# Searching crystals that contain magnesium for a target elastic constant C44

We look for a crystal among 12 crystals that contain magnesium with an elastic constant C44 of 44 GPa. A result within 2 GPa counts. Each candidate is calculated on its own with PET-OMAD-S in UPET.

Below is the volume per atom of each candidate. These numbers are from earlier calculations.

```
candidate             volume per atom (Å³)
MgHgTe2 (P3m1)                        34.0
Mg2ZnAg (Heusler)                     17.4
LiMgP (half-Heusler)                  17.7
MgHg2SeS2 (I-4m2)                     25.4
MgZn2 (cubic Laves)                   15.9
MgHgS2 (P4/mmm)                       19.0
MgHgTe2 (I-42d)                       34.0
MgS (rock salt)                       17.4
Li3Mg (Fm-3m)                         19.9
Mg2HgAsP (P3m1)                       20.4
CaMgW2Se8 (I-4)                       25.7
NaMgAs (P4/nmm)                       22.8
```

The choice was guided by earlier results for crystals that contain magnesium. In that group, those with a larger volume per atom mostly have a lower elastic constant C44.

The first candidate is MgHg2SeS2. Its elastic constant C44 comes out as 23 GPa.

That value is too low. We move to a smaller volume per atom and take LiMgP, whose volume per atom is 17.7 Å³. The result is 41 GPa.

We draw a straight line through the last two results. It meets the target at a volume per atom of about 16.4 Å³. The nearest remaining crystal is MgZn2 (15.9 Å³). Its result is 43 GPa.

This is within the tolerance of the target. So this is the crystal we were looking for.